We want to find the thickness of a film with (111) faces at which Cu2O (Pn-3m) has a band gap of 0.748 eV, within 0.020 eV. The runs are done with PBE in CP2K 2026.2. Keep in mind that calculations are available only at 5, 7.5, 10 and 12.5 Å, so the answer has to be one of these settings.

We start at 10 Å and obtain 0.461 eV.
This is too low, and one run does not tell us which way to go. A second run at 12.5 Å gives 0.397 eV.
The direction was wrong. On the other side, at 7.5 Å, we find 0.524 eV.
Not far enough yet. A run further along, at 5 Å, yields 0.747 eV.
This is within the tolerance, so the search stops here.

The table below lists all runs described above, in the order in which they were made.

| thickness (Å) | band gap (eV) |
|---|---|
| 10 | 0.461 |
| 12.5 | 0.397 |
| 7.5 | 0.524 |
| 5 | 0.747 |